# Dependence of the minimum direct gap of SnO (single layer) on biaxial strain in its plane

Calculations with PBEsol in GPAW 26.7.0 are used to determine the biaxial strain in its plane at which SnO (single layer) has a minimum direct gap of 2.69 eV, within 0.01 eV. Because the runs were restricted to -1.6, -0.8, 0, +0.8 and +1.6 %, intermediate settings are not considered here.

The search begins at 0 %, where the result is 2.74 eV.
This is above the target, and a single run does not show in which direction to move, so a second run is made at -0.8 %. It gives 2.69 eV.
This lies within the tolerance, and the search ends.